**Searching crystals of three elements for a target elastic constant C11**

Which of these 11 crystals of three elements comes to an elastic constant C11 of 127 GPa, within 7 GPa? Each is calculated in turn with PBEsol using SIESTA 5.4.2.

Earlier calculations give the mean nearest-neighbour distance of each candidate:

```
candidate             mean nearest-neighbour distance (Å)
Na3TlTe3 (Pm-3m)                                   3.1085
Cd2SnS3 (P-3m1)                                    2.7439
SrMgSi (P4/nmm)                                    2.9644
ZnPbS2 (R-3m)                                      2.6556
KAl2Ga (F-43m)                                     3.0288
LiInO2 (R-3m)                                      2.2204
K2PtCl6 (Fm-3m)                                    2.5693
Ga2CS (P3m1)                                       2.0735
YGaN2 (P-4m2)                                      2.0763
YNiSb (half-Heusler)                               2.7192
VGaNi2 (Heusler)                                   2.4862
```

Previous work on crystals of three elements shows that their mean nearest-neighbour distances and elastic constants C11 mostly move in opposite directions, which guides the selection.

1. Starting with YGaN2, we obtain an elastic constant C11 of 216 GPa.
2. This is too high, so a crystal with a larger mean nearest-neighbour distance is next: VGaNi2, with 2.4862 Å. It gives 216 GPa.
3. The result is above the target. We turn to KAl2Ga, whose mean nearest-neighbour distance is larger at 3.0288 Å, and obtain 54 GPa.
4. The last two results, joined by a straight line, reach the target at a mean nearest-neighbour distance of about 2.7843 Å. Next comes Cd2SnS3, the closest left at 2.7439 Å, which gives 118 GPa.
5. Based on a straight line through the last two values, the target lies at a mean nearest-neighbour distance of approximately 2.7038 Å. The closest candidate not yet calculated is YNiSb, at 2.7192 Å, and its result is 213 GPa.

No crystal meeting the condition was found in five runs. Taken together with the guiding rule, the results narrow the wanted mean nearest-neighbour distance to the interval between 2.7192 Å and 2.7439 Å. The untried candidates all lie outside it, so the search ends. The closest value obtained was 118 GPa, for Cd2SnS3.